Which crystal has an electron affinity of 4.212 eV, within 0.090 eV? There are 12 films with (100) faces that contain oxygen to choose from. We calculate the electron affinity for one at a time, with HSE06 in the unnamed code. The crystal structures were relaxed beforehand with PBE.

Each candidate's band gap is known from earlier calculations and is shown in the table.

```
candidate       crystal structure    film  band gap (eV)
NbAlO4(100)                  C2/m   5.8 Å            5.2
Sr2NiWO6(100)                I4/m  11.2 Å            2.9
GdScO3(100)                  Pnma  11.5 Å            4.6
Al2O3(100)                   Pbcn  10.6 Å            5.6
SnO2(100)                P4_2/nmc  10.8 Å            1.6
ZrO2(100)                  Pca2_1  13.3 Å            5.1
Sr2HfSnO6(100)               I4/m   5.8 Å            4.3
SrTiO3(100)                I4/mcm  11.1 Å            4.0
SrCaTi2O6(100)              I-42m  10.9 Å            4.1
PbSbClO2(100)                Cmcm   8.5 Å            2.1
Mg2SnO4(100)                 Pbam   5.2 Å            3.5
Sr2ZrTiO6(100)               I4/m  11.4 Å            4.5
```

To choose, we look at earlier results for films with (100) faces that contain oxygen. There, a smaller electron affinity mostly goes with a larger band gap.

The search begins with Al2O3(100), which gives 1.637 eV. The result lies below the target. So we turn to Sr2NiWO6(100), which has a smaller band gap of 2.9 eV. Its value is 3.406 eV. Draw a straight line through the last two points. It meets the target near a band gap of 1.7 eV. The closest remaining candidate is SnO2(100) (1.6 eV). The result is 6.030 eV. Fit a straight line to the last two results. The target then lies at a band gap of roughly 2.5 eV. So we take PbSbClO2(100), whose band gap is 2.1 eV. It gives 4.235 eV. The search ends here, since this crystal is the one we looked for.